## Progress report: biaxial strain in the (0001) plane and the density of CaY2CrO6 (R-3)

The question for CaY2CrO6 (R-3) is at which biaxial strain in the (0001) plane its density reaches 4.853 g/cm³, within 0.010 g/cm³. I am answering it with PET-OMat-S calculations in UPET. For this question I am limited to the settings -3, -2, -1 and 0 %, and I cannot place runs between them.

At 0 % I get 4.638 g/cm³.

The value so far was too low. Since stretching a crystal usually lowers its density, I moved to -2 %, on the side this points to, and obtained 4.779 g/cm³.

The linear estimate from the last two runs is about -3.0 %. At -3 %, the nearest setting I can use, the result is 4.858 g/cm³.

That is close enough to the target of 4.853 g/cm³, and the search ends here.